The question was which of 9 films that contain tin had a work function of 4.36 eV, within 0.03 eV. It was answered by optB88-vdW calculations in SIESTA, one candidate after another. Values of the mean nearest-neighbour distance were available from earlier calculations for all candidates. They are collected in the table below.

```
candidate	crystal structure	film	mean nearest-neighbour distance (Å)
Ge5Sn5F4(110)	–	11 Å, H-capped, F at the surface	2.23
Pt2GeSn(10-10)	–	7 Å, Ge at the surface	2.64
Ni3Sn4(110)	C2/m	7.6 Å	2.57
Cu4SnSb(001)	–	12 Å, Sn at the surface	2.62
Pt2SnPb(10-10)	–	7 Å, Pb at the surface	2.76
Ag3Sn(001)	Pmmn	10.5 Å	2.93
InPt2Sn(10-10)	–	7 Å, In at the surface	2.73
PtSn(10-10)	–	7 Å, Sn at the surface	2.73
SnSb(100)	I-4m2	12.1 Å	3.08
```

Candidates were chosen using a trend seen in earlier results for films that contain tin, where a larger mean nearest-neighbour distance mostly came with a smaller work function. First, SnSb(100) was calculated, giving 4.28 eV. Since the value was too low, Ag3Sn(001) was calculated next, as its mean nearest-neighbour distance of 2.93 Å was smaller. The result was 4.36 eV. This crystal met the target of 4.36 eV and was therefore the one sought.